**Searching among films with (11-20) faces that contain carbon for a chosen density of states near the Fermi level**

Which of 8 films with (11-20) faces that contain carbon has a density of states near the Fermi level of 0.32 states/eV per atom, within 0.02 states/eV per atom? To answer this, LDA calculations are run in GPAW on one candidate after another.

Earlier calculations provide the mean nearest-neighbour distance of each candidate, and the table below summarises them.

```json
[
  {"candidate": "Si2Ge5C(11-20)", "crystal structure": "P3m1", "film": "5.6 Å", "mean nearest-neighbour distance (Å)": 2.2056},
  {"candidate": "Si2GeC(11-20)", "crystal structure": "R3m", "film": "10.0 Å", "mean nearest-neighbour distance (Å)": 2.0047},
  {"candidate": "Si3Ge2C(11-20)", "crystal structure": "P3m1", "film": "7.2 Å", "mean nearest-neighbour distance (Å)": 2.1248},
  {"candidate": "TaNbC2(11-20)", "crystal structure": "R-3m", "film": "9.4 Å", "mean nearest-neighbour distance (Å)": 2.1383},
  {"candidate": "Ge3C(11-20)", "crystal structure": "R3m", "film": "5.4 Å", "mean nearest-neighbour distance (Å)": 2.0729},
  {"candidate": "VBC(11-20)", "crystal structure": "P-6m2", "film": "6.9 Å", "mean nearest-neighbour distance (Å)": 1.7912},
  {"candidate": "SiGe2C(11-20)", "crystal structure": "R3m", "film": "7.1 Å", "mean nearest-neighbour distance (Å)": 2.0537},
  {"candidate": "V2CO(11-20)", "crystal structure": "R-3m", "film": "8.7 Å", "mean nearest-neighbour distance (Å)": 1.9565}
]
```

Earlier results for films with (11-20) faces that contain carbon indicate that a larger mean nearest-neighbour distance mostly goes together with a lower density of states near the Fermi level. The choice of candidates was based on this.

The first calculation is made for TaNbC2(11-20) and gives 0.40 states/eV per atom. As this is above the target, the next candidate is Si2Ge5C(11-20), whose mean nearest-neighbour distance of 2.2056 Å is larger. Its calculation yields 0.30 states/eV per atom. With this result the search is complete: this crystal is the one that was looked for, and it took two runs to find it.